Target: a strain normal to the plane of −0.99 % for NiF2 (rutile), with a tolerance of 0.20 %. We vary the biaxial strain in the (001) plane and calculate each case with PBEsol in GPAW. Any run has to use one of -2.4, -1.2, +1.2 and +2.4 %. Settings in between are not available.

The first run, at −1.2 %, gives 1.14 %. The current value is too high, and a crystal that is stretched in a plane usually gets thinner across it. So the next run uses +2.4 %. The result is −2.17 %. The linear estimate from the last two runs is about +1.1 %. The nearest setting we can use is +1.2 %: −1.11 %. That lands within the tolerance around the target −0.99 %, and we stop.